# Tuning the maximum atomic spin moment of LaMnSi2 (Cmcm) by biaxial strain in the (100) plane

To find the biaxial strain in the (100) plane giving LaMnSi2 (Cmcm) a maximum atomic spin moment of 1.829 μB (tolerance 0.007 μB), a series of AM05 calculations was run in SIESTA 5.4.2. Structures were taken from a prior relaxation with PBEsol. Only the settings -3, -2, -1 and 0 % can be run.

A first calculation at 0 % yields 1.879 μB.

Run 1 was made at an extreme setting. Its result exceeds the target, which leaves the settings on one side as the only candidates. −2 % follows and yields 1.811 μB.

Since the results at −2 % and 0 % bracket the target, −1 % is tried next and yields 1.848 μB.

The search ends without a match. Between the adjacent settings −2 % and −1 % the result crosses the target of 1.829 μB, yet both results lie outside the tolerance. Best result: 1.811 μB, at −2 %. Estimated setting for 1.829 μB by linear interpolation: about −1.5 %.